Tuning the bulk modulus of InP (zinc blende) by share of In replaced by Al

Target: bulk modulus of InP (zinc blende) at 75.0 GPa ± 0.9 GPa. Variable: share of In replaced by Al. Method PBEsol, program SIESTA. Runs are available only at 0, 25, 50, 75 and 100 %.

First run at 75 % gives 79.4 GPa. High by more than the tolerance. Second point at 25 %: 70.3 GPa.

Estimate by straight line: 51 %. Next run at 50 %: 74.9 GPa. That meets the tolerance. No further runs needed.